For GaAlSb2 (P3m1), the ionisation energy is to be brought to 5.235 eV, within 0.020 eV, by choosing the thickness of a film with (11-20) faces. Calculations with r2SCAN+rVV10 in VASP at different settings settle the question. The geometries were taken from an earlier relaxation with PBE, a method different from the one used here. Calculations are available only at 4.4, 6.6, 8.8 and 11 Å, so the answer has to be chosen from among these settings.

A first calculation at 11 Å yields 5.073 eV. We started at one end of the available settings, and the value there is too low. Only the settings on the opposite side can help, so the next run uses 8.8 Å and yields 5.153 eV. Since the last step helped without reaching the target, we continue in the same direction to 6.6 Å. The result is 5.223 eV. This meets the target of 5.235 eV within the tolerance, which ends the search.